For Ti (hcp), the biaxial strain in the (0001) plane was sought at which the density equalled 4.530 g/cm³ to within 0.006 g/cm³. The runs used MEAM in LAMMPS. Calculations could be carried out only at -1, -0.5, 0, +0.5 and +1 %.

At 0 %, the first run gave 4.581 g/cm³. The current value was too high, and stretching a crystal usually lowers its density. Accordingly, +0.5 % was chosen as the next setting. Its run gave 4.553 g/cm³. From the last two runs, a linear estimate placed the target near +0.91 %. The nearest available setting, +1 %, gave 4.526 g/cm³. With the result within the tolerance around the target of 4.530 g/cm³, the search was complete after three runs.